The aim is to find the share of Ni replaced by Pt at which the volume per atom of NiSiGe (P4/mmm) reaches 16.182 Å³, within 0.100 Å³. This is determined by calculations with PBEsol in the unnamed code. Runs are restricted to the settings 0, 25, 62.5, 75 and 100 %.

A first calculation at 0 % gives a value of 14.119 Å³. The value from the first run was too low, and that run already used an extreme setting. So the search can only go one way. 25 % comes next and gives 14.856 Å³.

Drawing a straight line through the two latest results gives about 70 % for the target. The run is made at 75 %, the nearest available setting, and yields 16.249 Å³. As this is within the tolerance of the target value, no further runs were made. The search required three runs.